## TiNiSi (half-Heusler): setting the density by biaxial strain in the (110) plane

The question is which biaxial strain in the (110) plane brings the density of TiNiSi (half-Heusler) to 5.34 g/cm³, within 0.01 g/cm³. Calculations with PBE in VASP answer it. Runs are possible only at -3.6, -2.4, -1.2 and 0 %.

The search starts at 0 %. The result is 5.16 g/cm³. The value so far is too low. It is known that stretching a crystal usually lowers its density. This points to -2.4 %. The run there gave 5.34 g/cm³. This is within the tolerance. The search ends.